### Adjusting biaxial strain in the (001) plane to reach a given density in Cs2PtCl6 (Fm-3m)

Goal: a density of 4.15 g/cm³ for Cs2PtCl6 (Fm-3m), within 0.01 g/cm³, set by biaxial strain in the (001) plane. All runs are PBEsol calculations in VASP. The answer must come from runs at -1.5, -0.75, 0, +0.75 and +1.5 %, since these are the only settings that can be computed.

At 0 %, the result is 4.22 g/cm³. The current value is too high, and stretching a crystal usually lowers its density. The search therefore moves to +0.75 %. The result there is 4.19 g/cm³. From a straight line through the last two points, the target lies near +1.75 %. At +1.5 %, the nearest setting, the result is 4.15 g/cm³. With this result inside the tolerance, the search ends. It took three runs.

The table below lists all runs described above, in the order in which they were made.

```
strain (%)  density (g/cm³)
0                      4.22
0.75                   4.19
1.5                    4.15
```